# WSnO5 (Pm): reaching a target minimum direct gap by varying the strain along [100] under uniaxial stress

The minimum direct gap of WSnO5 (Pm) depends on the strain along [100] under uniaxial stress. We look for the strain along [100] under uniaxial stress that gives 1.386 eV, within 0.008 eV. For this we run PBE calculations in CP2K 2026.2. Only a fixed set of settings is available. These are -2.4, -1.2, 0, +1.2 and +2.4 %.

The first run is at +2.4 %. It gives 1.405 eV. The first run used the setting at one end of the range, and its result was too high. Only settings on one side of it are left. The next run uses 0 %. It gives 1.293 eV.

The runs at 0 % and +2.4 % bracket the target. We try +1.2 %, which lies between them. The result is 1.385 eV. This result matches 1.386 eV within the tolerance. So the search is complete.